Calculations with r2SCAN, run in the unnamed code, are used to locate the share of Se replaced by S at which the lattice parameter c of Zn2AlAgSe4 (I-42m) comes to 10.86 Å, with a tolerance of 0.03 Å. Calculations are available at 0, 25, 50, 75 and 100 % and at no other settings.

Starting at 100 % gives a value of 10.63 Å. Since the first run sat at a limit of the range and undershot, the remaining candidates all lie on one side. Of these, 50 % comes next, with a result of 10.92 Å.

With the target between the values at 50 % and 100 %, the next setting is 75 %, lying between these two. The result is 10.77 Å. No available setting meets the target of 10.86 Å within the tolerance. It lies between the results for 50 % and 75 %, which are neighbours, and the nearer one is 50 %, giving 10.92 Å. Joining the two results by a straight line gives about 60 %.